This search goes through 13 crystals that contain lutetium to find one with a transverse speed of sound of 1.91 km/s within 0.08 km/s. Candidates are calculated one by one using PET-OMat-S in UPET 0.3.1. We already know the mean atomic mass of all candidates. Here it is:

\begin{tabular}{lrr}
\hline
candidate & structure & mean atomic mass (u) \\
\hline
Lu2Ga8Cu & P4/mmm & 88.3 \\
LuBi & rock salt & 192.0 \\
LaLuB4C4 & P4/m & 40.5 \\
LuInCo2 & Pmma & 101.9 \\
LuPt5 & P6/mmm & 191.7 \\
Lu2FeCoC2 & Pmmm & 81.5 \\
Lu3YNi4Sb4 & P-43m & 111.3 \\
Lu3ScOs8 & P3m1 & 174.3 \\
Ba2LuNbO6 & Fm-3m & 63.9 \\
LuCo3P2 & P6/mmm & 69.0 \\
Lu2Se3 & Immm & 117.4 \\
LuNbC2 & R-3m & 73.0 \\
Lu5Y2GaN8 & P4/mmm & 77.2 \\
\hline
\end{tabular}

Within crystals that contain lutetium, earlier results link the two properties. Crystals with a higher mean atomic mass mostly have a lower transverse speed of sound, and we pick the next candidate with this in mind.

1. For Lu2Ga8Cu, the first crystal we try, the result is 2.03 km/s.
2. That is too high, so we move to a crystal with a higher mean atomic mass: LuInCo2, at 101.9 u. It gives 2.13 km/s.
3. The result for LuInCo2 breaks the rule of thumb, a reminder that the mean atomic mass is not the only factor. The search continues. We are above the target. The next crystal, Lu2Se3, has a higher mean atomic mass (117.4 u) and gives 1.95 km/s.

With this result, the crystal we were after has been found.